## Finding the pressure that gives SrHfO3 (cubic perovskite) a chosen lattice parameter a

Using PBE in GPAW 26.7.0, we look for the pressure that brings the lattice parameter a of SrHfO3 (cubic perovskite) to 4.1251 Å, within 0.0030 Å. Only the settings 0, 2, 4 and 8 GPa are available for runs.

The search begins with a run at 0 GPa, giving 4.1562 Å. So far the result is too high, and we know that pressure usually shortens the lattice parameters. That points to 2 GPa as the next setting. It gives 4.1396 Å. On a straight line through the two most recent points, the target would be met at about 3.7 GPa. The closest available setting, 4 GPa, gives 4.1239 Å. That is close enough to the target of 4.1251 Å, and the search stops after three runs.